A search among crystals that contain fluorine for a given density of states near the Fermi level

Using PBEsol in ABINIT, we calculate the density of states near the Fermi level of 13 crystals that contain fluorine one by one until one reaches 0.28 states/eV per atom within 0.02 states/eV per atom.

Earlier calculations give the mean nearest-neighbour distance of each candidate, as the table lists.

| candidate | structure | mean nearest-neighbour distance (Å) |
|---|---|---|
| InH2F | P4/mmm | 1.9500 |
| Cs2TeBrF6 | Fm-3m | 2.4397 |
| NbSF2 | P4/mmm | 2.1048 |
| K2TeBrF6 | Fm-3m | 2.4194 |
| RbWN2F | P4/mmm | 2.1747 |
| Rb2PbClF6 | Fm-3m | 2.4081 |
| K2PbClF6 | Fm-3m | 2.4001 |
| CsWN2F | P4/mmm | 2.2088 |
| Cs2PbClF6 | Fm-3m | 2.4223 |
| Na2PbClF6 | Fm-3m | 2.3889 |
| KWN2F | P4/mmm | 2.1546 |
| K2PdF4 | I4/mmm | 2.2266 |
| Rb2TeBrF6 | Fm-3m | 2.4263 |

Among crystals that contain fluorine, a larger mean nearest-neighbour distance mostly goes with a higher density of states near the Fermi level, according to earlier results. The search uses this to pick the next candidate.

Our first calculation, on K2PbClF6, returns 0.81 states/eV per atom.

Too high. The next candidate, KWN2F, has a smaller mean nearest-neighbour distance (2.1546 Å) and yields 0.29 states/eV per atom.

This crystal meets 0.28 states/eV per atom, and the search concludes.